Which of 14 crystals that contain nickel has a formation energy of -0.257 eV/atom, within 0.030 eV/atom? The formation energy is determined for one candidate at a time with GPAW 26.7.0 using r2SCAN. For each of the candidates, the mean nearest-neighbour distance has already been calculated in earlier work, and these values are collected in the table below.

| candidate | structure | mean nearest-neighbour distance (Å) |
|---|---|---|
| NiAs2 | Pnnm | 2.348 |
| CoNiAsP | Pmm2 | 2.330 |
| Ti2Ni | antifluorite | 2.520 |
| AlNi | P2_13 | 2.392 |
| K2NiF6 | Fm-3m | 2.018 |
| NbCo2Ni | P4/mmm | 2.551 |
| TaNi3 | Pmmn | 2.507 |
| NiPt2Rh | P3m1 | 2.605 |
| NiAu | R-3m | 2.674 |
| LuNi2Ge2 | I4/mmm | 2.473 |
| Co7Ni | Pmm2 | 2.464 |
| Ni2AuSn | F-43m | 2.682 |
| TiNiGePb | Pmn2_1 | 2.564 |
| Ni2PtRuSi4 | Pm | 2.345 |

For crystals that contain nickel, earlier results show that the mean nearest-neighbour distance and the formation energy mostly rise together, with a larger mean nearest-neighbour distance usually coinciding with a higher formation energy, and the search made use of this. Beginning with LuNi2Ge2, one obtains a formation energy of -0.655 eV/atom. Too low a result leads next to TiNiGePb, whose mean nearest-neighbour distance of 2.564 Å is larger, and the calculation gives -0.244 eV/atom. The crystal thus satisfies the requirement, and the search concluded after two runs.